Search for a target formation energy among crystals that contain tantalum

Which of 12 crystals that contain tantalum has a formation energy of -0.64 eV/atom, within 0.08 eV/atom? To answer this, the formation energy is calculated for one candidate at a time with PBEsol in GPAW 26.7.0.

For each candidate, the mean nearest-neighbour distance is known from earlier calculations and is given here.

```json
[
  {"candidate": "ZrTa2C3", "structure": "P-3m1", "mean nearest-neighbour distance (Å)": 2.240},
  {"candidate": "TaNbSe5", "structure": "Pm", "mean nearest-neighbour distance (Å)": 2.490},
  {"candidate": "TaVCN", "structure": "Pmm2", "mean nearest-neighbour distance (Å)": 2.126},
  {"candidate": "HfTaSiGe", "structure": "P2_1/m", "mean nearest-neighbour distance (Å)": 2.566},
  {"candidate": "TaP", "structure": "wurtzite", "mean nearest-neighbour distance (Å)": 2.405},
  {"candidate": "TaWO4", "structure": "Cmmm", "mean nearest-neighbour distance (Å)": 1.993},
  {"candidate": "TaCo2Cu", "structure": "P4/mmm", "mean nearest-neighbour distance (Å)": 2.527},
  {"candidate": "YScTa2O8", "structure": "P2", "mean nearest-neighbour distance (Å)": 1.965},
  {"candidate": "TaAl2", "structure": "Cmmm", "mean nearest-neighbour distance (Å)": 2.724},
  {"candidate": "Ta2S5", "structure": "C2/m", "mean nearest-neighbour distance (Å)": 2.277},
  {"candidate": "TaFeO4", "structure": "C2/m", "mean nearest-neighbour distance (Å)": 1.913},
  {"candidate": "TiTa2AlCo8", "structure": "P3m1", "mean nearest-neighbour distance (Å)": 2.435}
]
```

Earlier results for crystals that contain tantalum show that those with a larger mean nearest-neighbour distance mostly have a higher formation energy, and this guides the choice. The first candidate is TaVCN, with a calculated formation energy of -0.74 eV/atom. Too low a result leads to ZrTa2C3, a candidate with a larger mean nearest-neighbour distance (2.240 Å). The calculation gives -0.80 eV/atom. Against expectation from the mean nearest-neighbour distance, the value for ZrTa2C3 lies further from the target. Other factors evidently play a part, and the search continues. Because the last result is too low, TaP is chosen next for its larger mean nearest-neighbour distance, 2.405 Å. It yields -0.09 eV/atom. A straight line through the last two results places the target at a mean nearest-neighbour distance of about 2.277 Å. Of the remaining candidates, Ta2S5 comes closest (2.277 Å), and it gives -0.67 eV/atom. In total four runs were needed to find the crystal that was looked for.